Sifting through crystals of space group Pm for a given longitudinal speed of sound

Which of 12 crystals of space group Pm has a longitudinal speed of sound of 5.0 km/s, within 0.1 km/s? Calculations with PET-MAD-S 1.6 in UPET, one candidate at a time, can find out.

Earlier calculations already give the mean nearest-neighbour distance of each candidate, as the table shows.

| candidate | mean nearest-neighbour distance (Å) |
|---|---|
| InBSbAs | 2.325 |
| NbW2CN2 | 2.045 |
| Al5Ga3Sb4As4 | 2.526 |
| Al6Sb2AsP3 | 2.438 |
| Zn3Cd3Te4Se2 | 2.610 |
| Si5Ge5SnC | 2.261 |
| Pd3PtSi3Ge | 2.448 |
| GaIn3Tl4C6 | 2.199 |
| NbMo3C2N2 | 2.168 |
| Ga2In2SbAs3 | 2.531 |
| HfSiGe3SnN8 | 1.847 |
| ZrHfTiRuN4 | 2.152 |

Among crystals of space group Pm, a larger mean nearest-neighbour distance has mostly gone together with a lower longitudinal speed of sound in earlier results, and that pattern guides the search.

To begin, NbMo3C2N2 is calculated. Its longitudinal speed of sound is 7.9 km/s. Since the value is above the target, Ga2In2SbAs3 follows, its mean nearest-neighbour distance of 2.531 Å being larger. It returns 4.1 km/s. A linear estimate aims at a mean nearest-neighbour distance of about 2.445 Å, and Pd3PtSi3Ge, at 2.448 Å, is the nearest candidate remaining. It gives 5.1 km/s. This crystal fits, and the search ends here.